For SiGe (P-6m2), the pressure is to be found at which the lattice parameter c comes to 13.159 Å ± 0.005 Å. Each setting is calculated with SevenNet-0 in SevenNet 0.13.0. Within this protocol, a run can be made at each of 0, 0.5, 1, 1.5 and 2 GPa, and at no setting outside this list.

We begin at 0 GPa, which yields 13.214 Å. The present result is too high, and pressure usually shortens the lattice parameters. This points to 0.5 GPa as the next setting. There the value comes out at 13.185 Å. Assuming a straight-line dependence through the last two runs, the target would be met at about 0.95 GPa. At 1 GPa, the nearest available setting, the result is 13.158 Å. The result lies close enough to the target of 13.159 Å, and the search stops after three runs.